Which of 11 sheets that contain zirconium has an electron affinity of 4.39 eV, to within 0.03 eV? The electron affinity is obtained candidate by candidate from HSE06 calculations in VASP 6.6.1. All structures had been relaxed with PBE+D3(BJ) prior to the calculations reported here. From earlier calculations, the candidates have the following values of band gap.

| candidate | form | band gap (eV) |
|---|---|---|
| ZrNCl | 2 layers | 2.856 |
| ZrHfSe4 | 4 layers | 0.888 |
| ZrHf3Se4S4 | 2 layers | 1.271 |
| ZrSn3Se8 | 2 layers | 0.870 |
| ZrSe2 | 3 layers | 0.880 |
| ZrHfS4 | single layer | 1.906 |
| ZrHf3Se8 | single layer | 1.149 |
| ZrGeTe4 | single layer | 1.255 |
| ZrBrN | single layer | 2.640 |
| ZrS2 | 3 layers | 1.775 |
| ZrHf2Se6 | 2 layers | 1.002 |

Earlier calculations on sheets that contain zirconium indicate that band gap and electron affinity mostly move in opposite directions: a larger band gap usually accompanies a smaller electron affinity. The candidates are chosen accordingly. The initial calculation, for ZrSe2, yields 5.08 eV. The value lies above the target. The search therefore moves to ZrHfS4, with a larger band gap of 1.906 eV, and obtains 5.03 eV. A result above the target calls for a crystal with a larger band gap. The next candidate, ZrNCl (2.856 eV), gives 4.40 eV. The result matches the target of 4.39 eV within the tolerance, so this is the crystal that was looked for.